Screening crystals of three elements by effective electron mass

Among 11 crystals of three elements, we look for one with an effective electron mass of 1.07 mₑ ± 0.07 mₑ. Candidates are calculated one by one with PBE in SIESTA. Before these calculations, the structures were relaxed with LDA. From earlier calculations, the candidates have the following band gaps:

\begin{tabular}{lrr}
\hline
candidate & structure & band gap (eV) \\
\hline
Mg2TiO4 & P4\_122 & 3.6 \\
ZnPbS2 & R3m & 0.6 \\
WAs2O7 & P2\_1/c & 2.7 \\
Zn5Hg3S8 & Pm & 1.1 \\
Sc3GaO6 & R3 & 4.4 \\
Ta3NbO10 & Pm & 2.8 \\
Ga5As4P & I-4 & 1.2 \\
Si4SnC5 & R3m & 0.3 \\
ZnCd6S7 & I-4m2 & 1.5 \\
TiGe3C4 & P3m1 & 1.1 \\
Si5PbN8 & Pm & 1.8 \\
\hline
\end{tabular}

Among crystals of three elements, a larger band gap has mostly gone with a larger effective electron mass in earlier results, and the search uses this.

The first candidate is ZnPbS2, with an effective electron mass of 0.46 mₑ.

Since the value falls short of the target, we pick Ga5As4P, with a larger band gap of 1.2 eV. Its result is 0.06 mₑ.

Ga5As4P goes against the rule of thumb, since its result lies further from the target. The band gap alone does not decide the outcome. To raise the value, the next choice has a larger band gap: WAs2O7, with 2.7 eV, giving 1.09 mₑ.

That matches the target of 1.07 mₑ, and the search among the crystals stops here.